Exercise: screening crystals that contain zinc for a target maximum zone-centre phonon frequency without LO shift

There are 10 candidates, all of them crystals that contain zinc. We want one with a maximum zone-centre phonon frequency without LO shift of 635.56 cm⁻¹, accurate to 20.00 cm⁻¹. The calculations use LDA, run in VASP.

For each candidate, the volume per atom is known from earlier work. We list them here.

| candidate | structure | volume per atom (Å³) |
|---|---|---|
| ZnCdHgS3 | Imm2 | 22.359 |
| Mg4ZnO5 | Immm | 9.097 |
| Mg6ZnCdO8 | Cmmm | 9.627 |
| Zn3Te2Se | I-4m2 | 25.231 |
| ZnSiN2 | R3m | 10.224 |
| ZnSe | zinc blende | 21.725 |
| Zn6WO8 | Fm-3m | 10.510 |
| ZnHgSe2 | P-4m2 | 24.751 |
| ZnGa | P4/mmm | 15.699 |
| RbZn2Al2 | I4/mmm | 21.808 |

Among crystals that contain zinc, a larger volume per atom mostly goes with a lower maximum zone-centre phonon frequency without LO shift. This is known from earlier results. It helps us choose the next candidate.

The first candidate is ZnSe. Its maximum zone-centre phonon frequency without LO shift comes out as 216.78 cm⁻¹.

The last result lies below the target. We pick Zn6WO8, since its volume per atom of 10.510 Å³ is smaller. Its result is 598.35 cm⁻¹.

A straight line through the last two results puts the target at a volume per atom of about 9.416 Å³. Of the remaining crystals, Mg6ZnCdO8 comes nearest, with 9.627 Å³. It gives 625.90 cm⁻¹.

The value matches the target within the tolerance. This crystal is the one sought, found after three runs.